This section determines, by PBEsol calculations in GPAW 26.7.0, the strain along [001] under uniaxial stress that brings the transverse strain of Sn2TeSe (Cm) to −0.38 % within 0.05 %. Calculations are available only at the following settings: -1.5, -0.75, +0.75 and +1.5 %.

A first calculation at −1.5 % returns 0.48 %.
Present result: too high. Relevant relation: a crystal that is stretched in one direction usually shrinks across it. Next setting: +0.75 %. Result at +0.75 %: −0.25 %.
A straight line through the two most recent runs puts the target at roughly +1.15 %. The next run uses +1.5 %, the closest possible setting, and yields −0.48 %.
No available setting meets the tolerance. The target −0.38 % lies between the results for +0.75 % and +1.5 %, which are neighbouring settings, but neither result is close enough. The closer of the two is +1.5 %, with −0.48 %. Linear interpolation between the two results reaches the target at about +1.17 %.